On the biaxial strain in the (0001) plane required for a target mean nearest-neighbour distance in MnCo3 (R-3m)

The aim is to find the biaxial strain in the (0001) plane that brings the mean nearest-neighbour distance of MnCo3 (R-3m) to 2.4256 Å within 0.0010 Å, using MEAM calculations performed in LAMMPS 22 Jul 2025. The available runs are restricted to the settings -1.5, -1, -0.5 and 0 %.

A first calculation at 0 % gives 2.4350 Å.

It is known that stretching a crystal usually moves its atoms apart. With the present value too high, the appropriate next setting is −0.5 %, and it gives 2.4251 Å. The value is within the tolerance of the target, so the search stops here, after two runs in total.